At which pressure does the Fermi velocity of Au (fcc) reach 14.545 ×10⁵ m/s, within 0.020 ×10⁵ m/s? Calculations with r2SCAN in GPAW answer this. Only the values 0, 3, 6 and 12 GPa can be sampled in the calculations.

At 0 GPa, the first run gives 14.252 ×10⁵ m/s. Run one used the outermost setting, and the value came out too low. The remaining settings are all on one side. The search moved to 6 GPa. This run gave 14.415 ×10⁵ m/s. A linear estimate from the last two runs puts the target near 10.8 GPa. The closest setting is 12 GPa. It gives 14.555 ×10⁵ m/s. The result is within the tolerance, so the search stops. In total we made three runs.